In this example we had 8 crystals of space group Pmn2_1 that contain boron and wanted to find one with a density of 10.2 g/cm³, within 0.2 g/cm³. We calculated the density with PET-OMAD-S in UPET 0.3.1, one candidate at a time.

Before starting, we collected the known mean atomic mass of each candidate in a table.

```
candidate  mean atomic mass (u)
B2AsN                     27.64
FeNiB2                    34.04
HfVB2                     62.76
ScTaB2                    61.88
B2PN                      16.65
HfNbB2                    73.25
HfTiB2                    61.99
ScVB2                     29.38
```

We used a trend seen in earlier results for crystals of space group Pmn2_1 that contain boron: those with a higher mean atomic mass mostly had a higher density. This guided which candidate we picked.

Our first calculation was for ScTaB2, which gave 8.7 g/cm³. The last value was too low, so we looked for a higher mean atomic mass. With 73.25 u, HfNbB2 fit, and it gave 10.2 g/cm³. This was the crystal we had been looking for, so the search stopped here.